In this example we ask at which biaxial strain in its plane the work function of CuTe (single layer) reaches 4.75 eV, within 0.02 eV. We answer the question with calculations using PBE in VASP 6.6.1. The available settings are limited to 0, +1.5, +3 and +4.5 %, and the answer must be sought among these.

To begin with, we try 0 %, and the result is 4.49 eV. With the first run at an end of the range and its result too low, the remaining candidates lie on one side. +1.5 % is run next and gives 4.62 eV.

A linear estimate from the last two runs places the target near +3.0 %. The closest setting we can use is +3 %, and there the result is 4.75 eV. With this result the target is met within the tolerance. In total the search required three runs.